Worked solution: a target transverse speed of sound among crystals of space group P4/mmm

I want to find, among 13 crystals of space group P4/mmm, one with a transverse speed of sound of 4.412 km/s within 0.070 km/s. Each candidate is calculated separately with PET-OMat-S in UPET 0.3.1.

Earlier calculations give the mean nearest-neighbour distance of each candidate, as listed below.

\begin{tabular}{lr}
\hline
candidate & mean nearest-neighbour distance (Å) \\
\hline
BaZrAl2O6 & 2.017 \\
Ti2InW & 2.791 \\
Na2BrCl & 2.936 \\
LaCoNiGe2 & 2.548 \\
NaLiCl2 & 2.731 \\
AlNi & 2.499 \\
Mn4Co3Pd & 2.512 \\
HfTaRu4Si4 & 2.471 \\
BaSrHf2O6 & 2.256 \\
TaRu3Si2 & 2.560 \\
Ca2Mn2N & 2.394 \\
CuGeTe2 & 2.868 \\
NaHgCl2 & 2.936 \\
\hline
\end{tabular}

I choose using a trend from earlier results for crystals of space group P4/mmm: where the mean nearest-neighbour distance is larger, the transverse speed of sound is mostly lower.

My first choice is BaSrHf2O6, which gives 3.556 km/s.

Too low. I move to a smaller mean nearest-neighbour distance and choose BaZrAl2O6 (2.017 Å), which gives 4.433 km/s.

This is the crystal I was looking for, found after two runs.